The task is to find, among 9 copper interstitials in crystals that contain carbon, a crystal with a defect formation energy of 3.86 eV to within 0.10 eV. Each candidate is calculated in turn with MACE-MPA-0 in MACE. For each candidate, the maximum shift of a host atom has already been calculated, and these values are collected in the following table.

```
candidate  crystal structure                             defect  max. shift of a host atom (Å)
Si4SnC5                  R3m  Cu interstitial, cell of 31 atoms                           0.13
GeC                   P6_3mc  Cu interstitial, cell of 33 atoms                           0.09
Si5GeC6                 P3m1  Cu interstitial, cell of 49 atoms                           0.10
MoSiC2                P6_3mc  Cu interstitial, cell of 33 atoms                           0.93
Si2GeC                  P3m1  Cu interstitial, cell of 33 atoms                           0.57
Si9GeC2                   Pm  Cu interstitial, cell of 25 atoms                           0.22
Al4C3                   R-3m  Cu interstitial, cell of 29 atoms                           0.17
HfC              zinc blende  Cu interstitial, cell of 33 atoms                           0.10
Si5PbC6                 P3m1  Cu interstitial, cell of 37 atoms                           0.15
```

Since earlier results for copper interstitials in crystals that contain carbon show a larger maximum shift of a host atom mostly accompanying a lower defect formation energy, the search among them relied on this tendency. The search starts with the Cu interstitial in Al4C3, for which the defect formation energy is 2.27 eV. To raise the result, we choose a crystal with a smaller maximum shift of a host atom, the Cu interstitial in GeC at 0.09 Å, which gives 3.90 eV. This is the crystal that was sought, and the search ends here.